This search covers 15 crystals that contain gallium. The aim is a mean nearest-neighbour distance of 2.66 Å, within 0.02 Å, calculated with MACE-MPA-0+D3(BJ) in MACE, one crystal after another. Each candidate comes with a known mean atomic mass, as follows:

| candidate | mean atomic mass (u) |
|---|---|
| Ga2In2SbP3 (Cmm2) | 72.97 |
| Al3GaIn2N6 (P31m) | 38.70 |
| Mg2Zn4GaIn3O12 (Pm) | 41.65 |
| YAlGa2N4 (Cmm2) | 38.92 |
| LaGaO3 (cubic perovskite) | 51.33 |
| ScGaO3 (I4/mcm) | 32.54 |
| La2AlGaO6 (R-3) | 47.05 |
| Sc5GaN6 (P4/mmm) | 31.55 |
| Ga5InP6 (Cm) | 54.11 |
| Ga6As5P (Cm) | 68.66 |
| Al4GaSb5 (R3m) | 78.65 |
| AlGa2N3 (Imm2) | 34.74 |
| Al2GaN3 (P3m1) | 27.62 |
| LaSc2GaO6 (R3) | 39.45 |
| CaYGaO4 (I4mm) | 37.53 |

Earlier results for crystals that contain gallium show that those with a higher mean atomic mass mostly have a larger mean nearest-neighbour distance. This guides the choice of candidates.

LaGaO3 goes first, with a mean nearest-neighbour distance of 2.10 Å. We need a higher value and turn to Al4GaSb5, with a higher mean atomic mass of 78.65 u. It returns 2.66 Å. That settles it. This crystal is the one sought, found after two runs.